For Si4Ge5Sn (I-4), the strain along [100] under uniaxial stress is sought at which the volume per atom equals 22.67 Å³, within 0.02 Å³. Calculations with r2SCAN, carried out in VASP 6.6.1, provide the answer. Only the settings -1, 0, +1 and +2 % are accessible to calculation.

A first calculation at 0 % yields 22.54 Å³. At this stage the result is too low. It is known that stretching a crystal usually gives it more volume, and the search therefore moves to +2 %, where the value is 22.78 Å³. Drawing a straight line through the two most recent results, one expects the target at roughly +1.1 %. At +1 %, the nearest setting to this, the value is 22.66 Å³. This result agrees with the target of 22.67 Å³ within the tolerance, and the search ends after three runs.